Here the band gap of FeC5O5 (C2/c) should come out at 3.39 eV, within 0.01 eV. The unknown is the pressure. We search for it with LDA runs in SIESTA 5.4.2. Before these calculations, each crystal structure had been relaxed with r2SCAN+D3(BJ). Bear in mind that the runs are limited to 0, 2, 4 and 6 GPa.

A first calculation at 4 GPa gives 3.44 eV. That is too high. A second point is needed to see the trend. At 0 GPa the value is 3.62 eV. From the last two runs, a linear estimate gives roughly 5.1 GPa. The closest setting we can use is 6 GPa. There the value is 3.40 eV. That lies within the tolerance. The search is complete after three runs.